### A search among crystals that contain hafnium for a prescribed density of states near the Fermi level

Among 8 crystals that contain hafnium, a crystal is sought whose density of states near the Fermi level equals 0.460 states/eV per atom to within 0.040 states/eV per atom. Candidates are calculated one after the other with PBE in GPAW.

Earlier calculations provide the volume per atom for each candidate, as given in the following table.

```
candidate         volume per atom (Å³)
HfNiSi2 (Pmma)                   15.24
Hf2Ti2WN5 (Imm2)                 10.63
ZrHfSi4 (F222)                   16.46
HfBrCl (P4/nmm)                  22.23
ZrHf2C2N (P3m1)                  12.48
HfTaC (P3m1)                     15.10
ZrHf (CsCl type)                 22.50
HfNb2O6 (C222)                   23.73
```

Within crystals that contain hafnium, earlier results show a higher density of states near the Fermi level mostly accompanying a larger volume per atom, which guides the selection.

For ZrHf2C2N, the first candidate, the calculated density of states near the Fermi level is 0.169 states/eV per atom. As the value falls short of the target, the next candidate is chosen with a larger volume per atom. This is HfNiSi2 (15.24 Å³), which yields 0.434 states/eV per atom. This crystal is the one looked for, and no further candidates need to be examined.